Target density of TaNb4N5 (P-6m2) and the corresponding strain along [0001] under uniaxial stress

This memo sets out a search for the strain along [0001] under uniaxial stress giving TaNb4N5 (P-6m2) a density of 9.804 g/cm³ within 0.010 g/cm³, using PET-OMAD-S calculations in UPET. Calculations can only be run at the following settings: -2, -1, 0, +1 and +2 %.

We began at 0 %, which gives 9.695 g/cm³. Because stretching a crystal usually lowers its density, a value that is too low points towards -2 %. That setting is run next and yields 9.797 g/cm³. That is close enough to the target, and the search stops at this point.